### Search over biaxial strain in the (0001) plane for a chosen volume per atom of BaTiO3 (R3m)

For BaTiO3 (R3m), the biaxial strain in the (0001) plane is varied until the volume per atom reaches 14.230 Å³ within 0.070 Å³. Each run is a MACE-MPA-0 calculation in MACE 0.3.16. The data set covers -3, -1.5, 0, +1.5 and +3 % and no intermediate settings.

The search opens with a run at 0 %, which gives 13.483 Å³. It is known that stretching a crystal usually gives it more volume. With the current value too low, the next setting is +3 %, and it gives 14.209 Å³. That result is close enough to 14.230 Å³, and the search stops after two runs.